Of 13 crystals that contain aluminium, the one whose band gap equals 1.472 eV to within 0.200 eV is to be identified. Calculations are done singly, with WC using FLEUR. The crystal structures were relaxed beforehand with PBE. The following table gives the known mean atomic mass of each candidate.

```
candidate   structure  mean atomic mass (u)
ScAl6Cu6         Immm                  45.2
La2ScAlO6         R-3                  44.6
AlGa3As2N2       P3m1                  51.8
YSc3Al2N6          Cm                  30.1
AlPt           P4/mmm                 111.0
Sc2AlInN4        P2/m                  36.0
ScAlO3            R3c                  24.0
Li2LaAl       Heusler                  44.9
AlIn2P3          P3m1                  58.3
ZnAl4CdO8       F-43m                  29.6
ZnAlPt6        P4/mmm                 157.9
GaAlN2         P4/mmm                  31.2
HfAl3          I4/mmm                  64.9
```

Among crystals that contain aluminium, a higher mean atomic mass has in earlier results mostly gone with a smaller band gap, and the selection is made accordingly. Starting with AlIn2P3, the result was 0.954 eV. Too low. Following the rule of thumb, ScAl6Cu6 was chosen next for its lower mean atomic mass of 45.2 u, and it gave 0.000 eV. Against expectation, ScAl6Cu6 gave a result further from the target. The mean atomic mass does not account for everything, and the search goes on. As the value is too low, the search moved to a lower mean atomic mass, choosing ScAlO3 (24.0 u). The calculation gave 4.646 eV. Drawing a straight line through the previous two results pointed to a mean atomic mass of about 38.5 u. Among those left, Sc2AlInN4 (36.0 u) was closest. Its result was 1.404 eV. This identifies the crystal in question, and no further candidates were examined.